The task is to find, among 12 crystals of space group Pm that contain arsenic, a crystal whose bulk modulus is 22.76 GPa, allowing a deviation of 3.00 GPa. We calculate the candidates one after another with SevenNet-0 in SevenNet 0.13.0.

Earlier calculations have already given the formation energy of every candidate. These values are collected in the following table.

```
candidate      formation energy (eV/atom)
Al6Sb2AsP3                        -0.4239
In8Sb3As2P3                       -0.1513
Ga3In3Sb3As2P                     -0.1803
Ga6Sb2AsP3                        -0.2802
InBSbAs                            0.1721
In6Sb2AsP3                        -0.1532
Al3GaAs2P2                        -0.5246
TaNbAsP                           -0.7421
Al3GaSbAs2P                       -0.4027
Ga3In3Sb3AsP2                     -0.1760
Ga3In3SbAs5                       -0.2422
B6Sb2AsP3                         -0.0156
```

For crystals of space group Pm that contain arsenic, earlier results suggest a simple rule: where the formation energy is higher, the bulk modulus is mostly lower. We let this rule guide the search. Our starting candidate is Ga3In3Sb3AsP2, whose bulk modulus is found to be 44.09 GPa. Since the value is too high, the next candidate should have a higher formation energy. We take In8Sb3As2P3 (-0.1513 eV/atom) and find 40.60 GPa. This is too high, so we next choose a crystal with a higher formation energy: B6Sb2AsP3, whose formation energy is -0.0156 eV/atom. It gives 126.73 GPa. Against our expectation, B6Sb2AsP3 takes us further from the target. Evidently the formation energy does not determine the result on its own. We are above the target, so we look for a higher formation energy. The choice falls on InBSbAs, with 0.1721 eV/atom, which gives 22.27 GPa. With this result we have found the crystal we were looking for, and no further candidates need to be examined.